## Finding the pressure that gives ScAl2InN4 (P3m1) the wanted density

This search concerns ScAl2InN4 (P3m1). We want the pressure at which its density is 4.38 g/cm³, within 0.01 g/cm³. All runs use PBE in SIESTA. The available settings are 0, 1.5, 3 and 4.5 GPa. No other values can be used.

First we calculate at 4.5 GPa. This gives 4.42 g/cm³. The value so far is too high. Since pressure raises the density, we move to 3 GPa. It gives 4.38 g/cm³. This is within the tolerance, so the search ends.